Finding the biaxial strain in the (010) plane at which NiPdSi2 (Pmn2_1) reaches a target mean nearest-neighbour distance

To answer at which biaxial strain in the (010) plane the mean nearest-neighbour distance of NiPdSi2 (Pmn2_1) reaches 2.3538 Å within 0.0010 Å, runs with PBE in CP2K 2026.2 are carried out. Within this work, runs are possible at -1, 0, +1 and +2 % and at no other settings.

First, 0 % is tried, giving 2.3615 Å. It is known that stretching a crystal usually moves its atoms apart. With the present value too high, the next run therefore uses -1 %, which yields 2.3532 Å. Here the tolerance is met, and the search stops after two runs in total. Interpolating between the runs gives about -0.93 % as the setting for exactly 2.3538 Å.